Search among 9 crystals that contain indium for a formation energy of −0.9063 eV/atom (tolerance 0.0300 eV/atom). Each candidate run separately, PBE in VASP 6.6.1.

Earlier calculations give the following mean nearest-neighbour distance for the candidates.

| candidate | structure | mean nearest-neighbour distance (Å) |
|---|---|---|
| AlIn5As4P2 | Pm | 2.574 |
| Al2In3As4P | Imm2 | 2.518 |
| Al8In2SbAs4P5 | Cm | 2.441 |
| InFeBi2O6 | R3 | 2.107 |
| Al3InSb2As2 | Cmm2 | 2.587 |
| Al2In2BiSbAs2 | Pmm2 | 2.632 |
| YSc2In2N5 | R-3m | 2.324 |
| Al3GaInN5 | R3m | 1.929 |
| Al2InP3 | Imm2 | 2.408 |

Among crystals that contain indium, those with a larger mean nearest-neighbour distance have mostly had a higher formation energy in earlier results, so the search uses mean nearest-neighbour distance as a guide.

Start with Al2InP3: −0.4920 eV/atom.

Above target. The next candidate, InFeBi2O6, has a smaller mean nearest-neighbour distance of 2.107 Å and returns −1.2729 eV/atom.

Estimate by straight line: mean nearest-neighbour distance ≈ 2.248 Å. Next YSc2In2N5 (2.324 Å): −0.9515 eV/atom.

Search closed without a match. From the results so far and the rule guiding the search, the wanted crystal should have a mean nearest-neighbour distance between 2.324 Å and 2.408 Å. None of the untried candidates falls in that range. Closest result: YSc2In2N5, at −0.9515 eV/atom. Stopped after three runs.